The question here is at which strain along [001] under uniaxial stress the density of NiPt3Si2Ge2 (Pm) reaches 11.23 g/cm³, within 0.01 g/cm³. We answer it with revPBE calculations in SIESTA 5.4.2. Runs can only be done at the following settings: -2.4, -1.2, 0, +1.2 and +2.4 %.

The first result, at 0 %, is 11.16 g/cm³.

We know that stretching a crystal usually lowers its density. With the current value too low, that points toward −1.2 %, which comes out at 11.20 g/cm³.

The last two runs, joined by a straight line, point to about −2.1 %. So we take −2.4 %, the closest available setting, which gives 11.25 g/cm³.

No setting hits the target here. −2.4 % and −1.2 % sit next to each other and their results bracket 11.23 g/cm³, yet both miss the tolerance. The nearest one is −2.4 %, at 11.25 g/cm³, and interpolating linearly between them puts the target at roughly −1.9 %.

All runs mentioned so far are listed below in the order they were carried out.

| strain (%) | density (g/cm³) |
|---|---|
| 0 | 11.16 |
| −1.2 | 11.20 |
| −2.4 | 11.25 |